The share of S replaced by Se is sought at which the lattice parameter c of ZnCd4S5 (Cm) reaches 9.95 Å, within 0.02 Å. This is answered by calculations with Stillinger-Weber in LAMMPS. Available settings: 0, 20, 60, 80 and 100 %. No other settings can be run.

At 60 %, a first value of 10.19 Å is obtained. Too high a value is obtained. One run does not show the direction. A second run is therefore made at 80 %, with 10.27 Å. The wrong way was taken. The search turns back, to 0 %. There, 9.95 Å is found. The tolerance is met, so no further runs are needed.